### Searching over pressure for a target mean nearest-neighbour distance in KCdI3 (cubic perovskite)

Here we search for one setting. What pressure brings the mean nearest-neighbour distance of KCdI3 (cubic perovskite) to 3.10 Å? We accept any result within 0.01 Å. The runs use VASP with PBEsol. The answer must come from the settings we can actually run. Those are 0, 2, 4, 6 and 8 GPa, and only those.

Our starting point is 0 GPa. There the value is 3.18 Å. We are too high at the moment. Recall that pressure usually brings the atoms closer together. This points us to 4 GPa, which gives 3.04 Å.

A linear estimate from the last two runs puts the target near 2.3 GPa. We take the closest setting we have, 2 GPa. The result is 3.10 Å. That is within the tolerance, so the search ends.